## The share of Zn replaced by Cd at which ZnO (zinc blende) attains a specified mean nearest-neighbour distance

The mean nearest-neighbour distance of ZnO (zinc blende) is to be brought to 2.093 Å, within 0.010 Å, by adjusting the share of Zn replaced by Cd. All runs use SevenNet-l3i5 in SevenNet. The admissible settings are limited to 0, 25, 50, 75 and 100 %.

Starting at 50 %, the value obtained is 2.071 Å. The value falls short of the target, and one run alone does not indicate the direction of change. A second run at 0 % yields 2.004 Å. A straight line through the last two runs reaches the target at about 66 %. The nearest available setting, 75 %, gives 2.099 Å. This meets the target within the tolerance. The search concludes after three runs.

The table below lists all runs described above, in the order in which they were carried out.

| share replaced (%) | mean nearest-neighbour distance (Å) |
|---|---|
| 50 | 2.071 |
| 0 | 2.004 |
| 75 | 2.099 |